We want to know at which share of Ga replaced by Al the lattice parameter b of Ga2AsP (P2_1/m) reaches 3.9265 Å, within 0.0006 Å. We answer this with PBEsol calculations in the unnamed code. Runs are available at 0, 25, 62.5, 75 and 100 % and at no other settings.

We begin at 0 % and obtain 3.9129 Å.
With the starting setting at the edge of what is available and its result below the target, the search can only proceed in one direction. It moves to 25 %, where the calculation returns 3.9198 Å.
Fitting a straight line through the last two runs, we expect the target near 49 %. The closest setting available is 62.5 %, and there the result is 3.9268 Å.
The result is close enough to the target of 3.9265 Å, and no further runs are needed.